## Identification of a crystal with a specified band gap among crystals of space group R-3 that contain oxygen

A band gap of 5.407 eV, within 0.200 eV, is to be found among 13 crystals of space group R-3 that contain oxygen. Calculations with GLLB-SC in GPAW are carried out for one candidate at a time. The geometries had been obtained in advance by relaxation with PBE. The mean atomic mass of each candidate is already known and is listed in the table below.

| candidate | mean atomic mass (u) |
|---|---|
| Li2NbBiO6 | 41 |
| KTaO3 | 54 |
| AgNbO3 | 50 |
| Ba2MgB6O12 | 26 |
| ZnSnO3 | 46 |
| NaNbO3 | 33 |
| MgGeO3 | 29 |
| ZnCdC2O6 | 30 |
| ZnSiO3 | 28 |
| Na2PtO6 | 37 |
| ZnGeO3 | 37 |
| Li8HfO6 | 22 |
| Al2O3 | 20 |

For crystals of space group R-3 that contain oxygen, a higher mean atomic mass has mostly been found to go with a smaller band gap in earlier results, and the choice of the next candidate is guided accordingly.

The search begins with MgGeO3, and its band gap is found to be 6.307 eV. Since the value exceeds the target, a candidate with a higher mean atomic mass is chosen, namely ZnCdC2O6 (30 u). The calculation yields 5.462 eV. This crystal meets the target of 5.407 eV within the tolerance and is thus the one that was sought. The search required two runs.